## Finding a crystal with a wanted band gap among crystals of space group C2 that contain oxygen

Among 10 crystals of space group C2 that contain oxygen, I looked for one with a band gap of 4.53 eV, within 0.10 eV, calculating the band gap with PBE in VASP 6.6.1 for one candidate at a time. For the structures themselves, I relied on an earlier relaxation with PBEsol.

Below is the mean atomic mass of every candidate, which did not need to be calculated:

\begin{tabular}{lr}
\hline
candidate & mean atomic mass (u) \\
\hline
ScInSi2O7 & 29.81 \\
HfSi3O8 & 32.56 \\
Ge2CO6 & 28.14 \\
HfSi2GeO8 & 36.27 \\
Cs2Ag2SiGeO6 & 56.52 \\
Sn3CO8 & 41.34 \\
In3Cu5O4 & 60.52 \\
Tl3Cu5O4 & 82.91 \\
HfTiSi6O16 & 27.12 \\
LiAsP3HO10 & 20.99 \\
\hline
\end{tabular}

Among crystals of space group C2 that contain oxygen, a higher mean atomic mass has mostly gone together with a smaller band gap in earlier results, and this guided the search.

For Sn3CO8, the first candidate, the result was 1.14 eV. As the value was too low, I moved to LiAsP3HO10, whose mean atomic mass of 20.99 u is lower. It gave 4.52 eV. That result identifies the crystal I was looking for, and no further candidates were examined.